**Share of Sb replaced by As that gives InSb (zinc blende) the wanted volume per atom**

For InSb (zinc blende), the volume per atom depends on the share of Sb replaced by As. This search finds the share of Sb replaced by As that gives a volume per atom of 31.801 Å³, within 0.300 Å³. The calculations are done with optB88-vdW in SIESTA. The available settings are limited to 0, 25, 50, 75 and 100 %.

Run one uses 25 %. It yields 35.063 Å³. This value is too high. A single run does not show which direction lowers it. A second run is therefore made at 75 %. It gives 31.628 Å³. The target of 31.801 Å³ is met at 75 %, with 31.628 Å³.